# Finding the number of layers at which GaInSeS (P3m1) reaches a set minimum direct gap

Sought is the number of layers that brings the minimum direct gap of GaInSeS (P3m1) to 1.217 eV, to within 0.030 eV, as calculated with optB88-vdW in SIESTA. The crystal structures were relaxed beforehand with another method, PBE+D3(BJ). Runs can be done only at 1, 2, 3 and 4 layers.

To begin, 3 layers is tried, giving 1.014 eV. That is too low, and one run alone does not show which way to go, so a second run is made at 2 layers. It gives 1.217 eV. Since this lies within the tolerance of the target value, no further runs are needed.